The task is to pick, from 13 crystals of four elements, a crystal whose effective hole mass is 2.688 mₑ, within 0.060 mₑ. The effective hole mass is computed with vdW-DF-cx in SIESTA 5.4.2, one candidate after another. Earlier calculations give the minimum direct gap for every candidate, listed below.

```
candidate     structure  minimum direct gap (eV)
AlAgSeS      I2_12_12_1                    1.715
Mg2Zn3CdO6           Cm                    1.197
AlGa2SbAs2           Cm                    0.424
ZnHgSeS             R3m                    0.322
TaPb2BiO6           R-3                    1.955
Be3CdTe2S2          R3m                    1.618
Mg3Zn2Cd3S8        C2/m                    1.085
ZrTi3N4Cl4         Cmm2                    0.801
LaBiS2O          P4/nmm                    0.869
ZnSnSeS             R3m                    1.058
GaBAsN            P-6m2                    0.764
LuScSi2O7            C2                    4.831
Sc2GaInSe6           R3                    1.059
```

Earlier results show that, for crystals of four elements, those with a larger minimum direct gap mostly have a larger effective hole mass. The choice of candidates follows this. The first candidate, Sc2GaInSe6, gives 0.791 mₑ. Since the result is too low, I moved to a crystal with a larger minimum direct gap, namely LuScSi2O7 (4.831 eV), which gives 2.696 mₑ. With this result the crystal counts as a match for 2.688 mₑ, and no further candidates need to be checked.